Using PBE in GPAW, we search 8 crystals of space group Cm for one with an effective electron mass of 2.189 mₑ, allowing a deviation of 0.004 mₑ. Candidates are calculated one at a time. Before these calculations, the structures had been relaxed with another method, r2SCAN.

Earlier calculations give the minimum direct gap for every candidate, as shown in the following table.

\begin{tabular}{lr}
\hline
candidate & minimum direct gap (eV) \\
\hline
Zn2CdHgS4 & 0.858 \\
Zn2Cd3HgSe6 & 0.367 \\
Li2AsPS6 & 1.759 \\
ZnCd5Se5S & 0.677 \\
AlGa3P2N2 & 0.527 \\
Zn2Cd3HgTe6 & 0.427 \\
Zn2Cd3HgS6 & 0.937 \\
GaAl3As4 & 1.107 \\
\hline
\end{tabular}

In earlier results for crystals of space group Cm, the minimum direct gap and the effective electron mass mostly rise together, so a larger minimum direct gap points to a larger effective electron mass. This guides the choice.

The first candidate is ZnCd5Se5S, with an effective electron mass of 0.072 mₑ. The value lies below the target. We therefore choose a crystal with a larger minimum direct gap, namely Li2AsPS6 (1.759 eV), which gives 2.186 mₑ. This crystal is the one we were looking for, so the search ends after two runs.